This record asks which of 10 crystals of space group I-4 that contain sulfur has an electronic permittivity of 6.293, to within 0.100. The electronic permittivity is calculated for one candidate at a time with r2SCAN in the unnamed plane-wave code.

The candidates and their band gaps, as obtained in earlier calculations, are as follows:

```
candidate,band gap (eV)
AlAgSiS4,3.355
Na2AlGaS4,3.797
MgZnGaAgS4,2.414
LiCdAgSiS4,2.157
CuAg2PS4,1.509
BeAg2GeS4,1.963
CaMgAlAgS4,2.698
AlGaAg2S4,2.043
Li2BeSnS4,3.036
AlGaS5,2.269
```

The choice was guided by earlier results for crystals of space group I-4 that contain sulfur: where the band gap is larger, the electronic permittivity is mostly lower.

The search begins with MgZnGaAgS4, whose electronic permittivity comes out at 5.263.

To bring the value up, a candidate with a smaller band gap is needed. BeAg2GeS4, whose band gap is 1.963 eV, gives 6.451.

Taking the last two results as points on a straight line places the target at a band gap near 2.023 eV. With 2.043 eV, AlGaAg2S4 is the nearest remaining candidate. It gives 5.715.

The search ended without a match. On the results gathered and the rule that guided the search, the wanted crystal should have a band gap between 1.963 eV and 2.043 eV, but none of the untried candidates falls in that range. The closest result was that of BeAg2GeS4, at 6.451.